From 10 crystals of three elements, a crystal with a density of 4.983 g/cm³, within 0.100 g/cm³, is to be found. Candidates are calculated singly with r2SCAN+D3(BJ) in the unnamed plane-wave code.

Each candidate is listed below together with its known mean atomic mass.

| candidate | mean atomic mass (u) |
|---|---|
| Sr6GaN5 (P6_3/mcm) | 55.46 |
| Nb2SeS3 (P3m1) | 60.16 |
| V3ReS8 (Pmm2) | 49.63 |
| AlCuTe2 (I-42d) | 86.43 |
| NbAsS4 (I-4) | 49.34 |
| Hg3SeS2 (Imm2) | 124.14 |
| SrCaO4 (I422) | 31.95 |
| InCuSn2 (P-6m2) | 103.95 |
| Al3GaO6 (R-3) | 24.67 |
| Zr2Se3S (Cm) | 75.24 |

Earlier results for crystals of three elements show that those with a higher mean atomic mass mostly have a higher density. This is used to guide the choice of candidates.

For V3ReS8, the first candidate, the density comes out as 4.778 g/cm³. Since the value is too low, Sr6GaN5 is calculated next for its higher mean atomic mass of 55.46 u. The result is 4.478 g/cm³. The result for Sr6GaN5 moved away from the target, against the rule of thumb, so the mean atomic mass is not all that counts. The search is continued. Since the value is too low, Nb2SeS3 is calculated next for its higher mean atomic mass of 60.16 u. The result is 4.937 g/cm³. The search among the crystals ends here, since this one fulfils the condition.